**Screening crystals of space group P4/mmm for a set value of mean nearest-neighbour distance**

Candidates from a set of 13 crystals of space group P4/mmm are calculated in turn, with PET-OMat-S in UPET, until one has a mean nearest-neighbour distance within 0.04 Å of 2.54 Å.

The mean atomic mass of each candidate is already known and is listed below.

| candidate | mean atomic mass (u) |
|---|---|
| ZrWN2 | 76 |
| Co6WMo | 79 |
| InAlSb2 | 96 |
| Ba2HfTiO6 | 60 |
| LaY2BiSe4 | 105 |
| LaYGa2O6 | 46 |
| Cr5Mo3 | 68 |
| Li3Mn | 19 |
| Y2VCrO6 | 38 |
| Fe2Co3Ru | 65 |
| HfAl | 103 |
| Sc3AlN4 | 27 |
| TiNbPb2O6 | 65 |

Earlier results for crystals of space group P4/mmm show that those with a higher mean atomic mass mostly have a larger mean nearest-neighbour distance. This guides the choice. Starting with Fe2Co3Ru, the result is 2.46 Å. This is too low, so a crystal with a higher mean atomic mass is next: Cr5Mo3, with 68 u. It gives 2.56 Å. This crystal fulfils the condition. The search ends after two runs.